Which strain along [11-20] under uniaxial stress gives SnS2 (CdI2 type) a minimum direct gap of 1.57 eV, within 0.01 eV? To find out, we ran PBEsol+D3(BJ) calculations in PySCF at several settings. These calculations start from structures that had previously been relaxed with PBE+D3(BJ). Only the settings -3, -2, -1 and 0 % were available for the runs.

A first calculation at 0 % gives a value of 1.47 eV. Since the value from the first run is too low and that run already used the end of the range, every remaining candidate lies on one side. The next candidate, −2 %, gives 1.67 eV. A straight line through the last two runs reaches the target at about −1.0 %. The nearest available setting is −1 %, which gives 1.57 eV. This is within the tolerance, and the search ends with three runs in total.